In this example we want to find the strain along [111] under uniaxial stress at which the volume per atom of TiN (rock salt) comes to 9.201 Å³, within 0.009 Å³. We answer this with calculations using PBEsol in the unnamed code. Only -2, -1, 0, +1 and +2 % are available as settings for the runs, and any answer must be chosen from among them.

The first run is made at 0 % and gives a value of 9.287 Å³. Because the current value is too high, we need to push it the other way. Here a basic physical fact helps: stretching a crystal usually gives it more volume. Following it, we choose −1 % and obtain 9.243 Å³. The last two runs define a straight line that crosses the target at around −2.0 %. At −2 %, the closest setting to that, the result is 9.198 Å³. This is close enough to 9.201 Å³ to count as a match, so no further runs are needed. In total we made three runs.